Selecting from crystals that contain zirconium by shear modulus

Target shear modulus 141.90 GPa, tolerance 5.00 GPa, among 12 crystals that contain zirconium. Calculations one candidate at a time, PET-OMat-S in UPET.

Candidates and their mean nearest-neighbour distance from prior calculations:

| candidate | structure | mean nearest-neighbour distance (Å) |
|---|---|---|
| ZrHf3Ti2N6 | Pm | 2.20 |
| Zr3HfN4 | C2/m | 2.26 |
| Zr2Ti2CuAg | P4mm | 2.81 |
| ZrHfRuN3 | P2_1/m | 2.17 |
| ZrTiCo4Si4 | C2/m | 2.34 |
| ZrHf4N5 | Immm | 2.26 |
| Zr2Hf4C5N | Pm | 2.31 |
| ZrHfS | Imm2 | 2.64 |
| Zr6ZnNi | Pm-3 | 2.78 |
| ZrHfTi2Re8 | P3m1 | 2.72 |
| ZrCu2PbTe4 | Pm | 2.69 |
| ZrHfPd2Sn2 | P-4m2 | 2.76 |

For crystals that contain zirconium, mean nearest-neighbour distance and shear modulus have mostly moved in opposite directions in earlier results: a larger mean nearest-neighbour distance, a lower shear modulus. Candidates are picked accordingly. For Zr3HfN4, calculated first, the result is 130.33 GPa. Since the value is below the target, ZrHf3Ti2N6 follows, with its smaller mean nearest-neighbour distance of 2.20 Å. It gives 139.28 GPa. ZrHf3Ti2N6 meets the target with 139.28 GPa, after two runs.